## Which of the crystals of two elements has the effective electron mass we want

The question is which of 9 crystals of two elements has an effective electron mass of 0.7 mₑ, within 0.1 mₑ. I calculated the effective electron mass for one candidate at a time, with GLLB-SC in GPAW 26.7.0. I took structures that had already been relaxed with PBE.

Each candidate's band gap is known from earlier calculations, as follows:

```
candidate          band gap (eV)
ZrO2 (Pnma)                  7.5
AlP (zinc blende)            2.8
B6Sb (R-3m)                  2.9
B6P (R-3m)                   3.6
PbCl2 (rutile)               5.3
HfO2 (P2_1/c)                6.9
Ge3N4 (Fd-3m)                3.0
ZnS (P6_3mc)                 3.5
AgCl (rock salt)             2.4
```

The choice was guided by earlier results for crystals of two elements. In those, a larger band gap mostly came with a larger effective electron mass. HfO2 came first. Its effective electron mass is 1.6 mₑ. That is too high. So the next candidate has a smaller band gap: ZnS, at 3.5 eV. It gives 0.2 mₑ. The linear estimate from the last two results points to a band gap near 4.7 eV. The closest remaining candidate is PbCl2, with 5.3 eV. Its result is 0.7 mₑ. This is the one. The search among the crystals stops here.